Setting the uniaxial stress of GaInSb2 (P-4m2) through the choice of strain along [110] under uniaxial stress

We seek the strain along [110] under uniaxial stress at which the uniaxial stress of GaInSb2 (P-4m2) reaches -0.73 GPa within 0.08 GPa, using calculations with PET-OMat-S in UPET 0.3.1. Calculations are available only at -2, -1, +1 and +2 %.

A first run at +2 % gives 0.80 GPa. The current value is too high, and more stretching needs more tensile stress. Accordingly, +1 % is tried next and yields 0.40 GPa. From a straight line through the last two results, the target lies at about -1.8 %. We run at -2 %, the nearest setting available, and obtain -0.72 GPa. The result matches the target of -0.73 GPa within tolerance, and no further runs are needed.